For Si3Ge5 (P3m1), the question is which strain along [11-20] under uniaxial stress brings the volume per atom to 22.49 Å³, within 0.01 Å³. Runs with PW91 in VASP settle it. We are restricted to the settings -1, -0.5, 0, +0.5 and +1 %, since these are the only ones for which calculations can be run.

Starting at +0.5 %, we find 22.63 Å³. It helps here to recall that stretching a crystal usually gives it more volume. The value obtained so far is too high, so the next run uses 0 %, on the side this indicates, and yields 22.56 Å³.

A straight line through the last two points meets the target at about -0.50 %. The nearest available setting, -0.5 %, yields 22.49 Å³. The result meets the target of 22.49 Å³ within the tolerance, which ends the search after three runs.